### The surface energy of films that contain nickel: looking for a match

Calculations with PET-OMat-S+D3(BJ) in UPET 0.3.1 are used to identify which of 8 films that contain nickel reaches a surface energy of 1.579 J/m², within 0.050 J/m². The candidates are treated one at a time.

Previous calculations have established the mean nearest-neighbour distance of all the candidates, which are summarised in the table below.

```
candidate,crystal structure,film,mean nearest-neighbour distance (Å)
Y2Ni2SiTe(11-20),R3m,4.3 Å,2.447
NiRuSi2(001),P2_1,13.7 Å,2.358
K2NiAs2(100),Cmcm,12.8 Å,2.715
Lu3NiPt2Bi3(010),Imm2,20.6 Å,2.753
ZrHfNi2Sn2(11-20),R3m,8.7 Å,2.548
Ti2NiPtSi2(010),Pmc2_1,14.5 Å,2.407
LuY2Ni3Sb3(11-20),P3m1,4.5 Å,2.535
LuNiP(110),half-Heusler,4.1 Å,2.369
```

Among films that contain nickel, previous calculations indicate that a larger mean nearest-neighbour distance usually goes with a lower surface energy. This trend informs which candidate to examine next.

1. For Lu3NiPt2Bi3(010), the first crystal examined, the result is 1.395 J/m².
2. The last result lies below the target, which points to a crystal with a smaller mean nearest-neighbour distance. K2NiAs2(100), at 2.715 Å, produces 0.462 J/m².
3. The result for K2NiAs2(100) moved away from the target, against the rule of thumb, so the mean nearest-neighbour distance is evidently not all that counts. The search continues. With the value below the target, LuY2Ni3Sb3(11-20) is chosen for its smaller mean nearest-neighbour distance of 2.535 Å. Its result is 1.543 J/m².

This is the crystal the search was meant to find, and it took three runs to reach it.